**Matching a wanted formation energy among crystals of space group C2**

Among 11 crystals of space group C2, I looked for a formation energy of −1.4391 eV/atom to within 0.0900 eV/atom, calculating one candidate at a time with r2SCAN in the unnamed code.

Here is the volume per atom of each candidate, as found in earlier calculations.

```
candidate     volume per atom (Å³)
YSc4InN6                    12.145
Cd2SiGeAs2P2                23.171
Y2ScCuAg2O6                 15.173
Li2Al2SeS3                  20.602
Mg2GeSnAs2P2                24.781
Al2Ag2TeSe3                 26.066
AgAuSn3                     23.803
In2Ag2TeSe3                 29.496
Ga2Ag2TeSe3                 26.255
LaYSi2O7                    13.743
Si2GeCO8                    11.692
```

In earlier results for crystals of space group C2, a larger volume per atom is mostly paired with a higher formation energy. I used that pattern to decide which candidate to try. The first candidate is In2Ag2TeSe3, and its formation energy comes out as −0.4888 eV/atom. The value is too high, so the next candidate has a smaller volume per atom: AgAuSn3, at 23.803 Å³, giving 0.0457 eV/atom. Against the rule of thumb, the result for AgAuSn3 drifted away from the target. The volume per atom alone does not decide, and I went on. Since the value is too high, I chose Y2ScCuAg2O6, with a volume per atom of 15.173 Å³, which is smaller. The result is −2.5053 eV/atom. A straight line through the last two results puts the target at a volume per atom of about 18.780 Å³. Of the remaining candidates, Li2Al2SeS3 comes nearest (20.602 Å³), and it gives −1.4342 eV/atom. That value is what I was looking for, so the search ends with this crystal.